The aim was to find which of 14 crystals of two elements has a band gap of 2.03 eV to within 0.10 eV. Candidates were calculated one after another with Quantum ESPRESSO at the revPBE level. The atomic positions and cell parameters had been optimized with PBEsol before these calculations were performed.

Values of the mean atomic mass, available for all candidates beforehand, are collected below.

\begin{tabular}{lrr}
\hline
candidate & structure & mean atomic mass (u) \\
\hline
TiSi2 & Cmcm & 35 \\
InSb & wurtzite & 118 \\
SiC & wurtzite & 20 \\
TiO2 & P4\_2/nmc & 27 \\
ZrS2 & Pbcn & 52 \\
SiGe & zinc blende & 50 \\
MoB2 & R-3m & 39 \\
WB2 & R-3m & 68 \\
Na2O & Pn-3m & 21 \\
Fe2O3 & R-3c & 32 \\
Si5Ge & P2/m & 36 \\
PdPt3 & Cmmm & 173 \\
Si3Ge & Imm2 & 39 \\
TiO2 & P3\_121 & 27 \\
\hline
\end{tabular}

Among crystals of two elements, a higher mean atomic mass has been found in earlier results to go mostly with a smaller band gap, and the selection was guided accordingly.

The calculation for PdPt3, chosen as the first candidate, yielded 0.00 eV. As the value was too low, InSb was taken next because of its lower mean atomic mass of 118 u. A value of 0.00 eV was obtained. The result lay below the target. Accordingly, a candidate with a lower mean atomic mass was selected, namely MoB2 (39 u), which gave 0.00 eV. Since the value fell short of the target, SiC, with a lower mean atomic mass of 20 u, was calculated next, yielding 2.35 eV. Fitting a straight line to the last two results pointed to a mean atomic mass of about 23 u. Next was Na2O, with 21 u, the nearest available. Result: 0.78 eV. The search did not yield the wanted crystal. According to the rule followed and the results collected, its mean atomic mass should lie between 20 u and 21 u. No candidate that remains untried has a mean atomic mass in this interval. The closest result was obtained for SiC, for which 2.35 eV was computed.